Finding the share of Pb replaced by Cd that gives PbF2 (fluorite) its desired volume per atom

Calculations with PBEsol, performed in VASP, are used to locate the share of Pb replaced by Cd at which PbF2 (fluorite) has a volume per atom of 16.978 Å³, within 0.200 Å³. Calculations are available only at the following settings: 0, 25, 50, 75 and 100 %.

An initial run is made at 75 %, and it gives 13.993 Å³. Because the value is below the target and its trend is not yet known, the next run is placed at 25 %. It gives 15.950 Å³. Since the value is approaching the target but has not reached it, the following run is at 0 %. It returns 17.052 Å³. That is close enough to the target of 16.978 Å³, so the search stops after three runs. For exactly 16.978 Å³, interpolation between the runs gives a setting of about 1.7 %.